The target for ZrRuSi (P-62m) is a formation energy of -0.7829 eV/atom, within 0.0300 eV/atom. The setting to find is the share of Ru replaced by W, and PBE calculations in VASP are used for it. Calculations can be done at 0, 33.3, 66.7 and 100 % and at no other setting.

The search begins at 0 %, with a result of -0.9367 eV/atom. We started at the end of the range, and the result came out too low. That leaves settings on one side only. Next is 33.3 %, which gives -0.8376 eV/atom. The last two runs, joined by a straight line, point to about 52 %. So the next run is at 66.7 %, the nearest setting available, and it gives -0.6951 eV/atom. The search ends without a match. The target of -0.7829 eV/atom falls between the results for 33.3 % and 66.7 %, two neighbouring settings, and neither result is close enough. 33.3 % comes nearest with -0.8376 eV/atom. Interpolating linearly puts the target at about 46 %.

For reference, the full set of runs in the order they were done:

| share replaced (%) | formation energy (eV/atom) |
|---|---|
| 0 | -0.9367 |
| 33.3 | -0.8376 |
| 66.7 | -0.6951 |